Screening crystals that contain indium for a chosen density of states near the Fermi level

I looked among 10 crystals that contain indium for a density of states near the Fermi level of 0.290 states/eV per atom, within 0.004 states/eV per atom. The density of states near the Fermi level was calculated for one candidate after another, with MS2 in VASP.

The table below lists the volume per atom of each candidate, taken from earlier calculations.

```
candidate     structure  volume per atom (Å³)
In2Au      antifluorite                  23.1
InCu6Sn           Fm-3m                  13.5
YIn3N4            Pm-3m                  13.2
Sc3InB            Pm-3m                  20.6
In3Ni2            P-3m1                  17.3
InAg6Sn           Fm-3m                  18.0
LiIn2Pt         Heusler                  17.1
InAu6Sn           Fm-3m                  18.0
GaInAsN             R3m                  18.8
InP           NiAs type                  20.7
```

I relied on a trend seen in earlier results for crystals that contain indium: where the volume per atom is larger, the density of states near the Fermi level is mostly higher as well.

My first calculation was for Sc3InB. The result is 0.866 states/eV per atom. Too high, so I looked for a smaller volume per atom and took YIn3N4 (13.2 Å³). The result is 0.085 states/eV per atom. Too low, so I looked for a larger volume per atom and took LiIn2Pt (17.1 Å³). The result is 0.229 states/eV per atom. A straight line through the last two results puts the target at a volume per atom of about 18.8 Å³. Of the remaining candidates, GaInAsN comes closest (18.8 Å³), and it gives 0.302 states/eV per atom. That is too high, so I turned next to a crystal with a smaller volume per atom: InAg6Sn, whose volume per atom is 18.0 Å³. It gives 0.290 states/eV per atom. This crystal meets the target of 0.290 states/eV per atom, and I ended the search here.